# Adjusting strain along [010] under uniaxial stress to reach a target band gap for AlGa3O6 (Cm)

The task is to find the strain along [010] under uniaxial stress at which AlGa3O6 (Cm) has a band gap of 4.446 eV, to within 0.008 eV. I use HSE06@PBE in GPAW for the runs. For the structures, I used the result of a relaxation with PBEsol done before these runs. In this workflow I am limited to the settings -2, -1, 0, +1 and +2 %.

At 0 %, the first calculation yields 4.533 eV. That is too high, and one run does not tell me which way to go, so I make a second run at +1 %. It gives 4.493 eV. Drawing a straight line through the last two points, I expect the target at about +2.2 %. The run at +2 %, the nearest setting, gives 4.451 eV. With that, the target is met and no further runs are needed.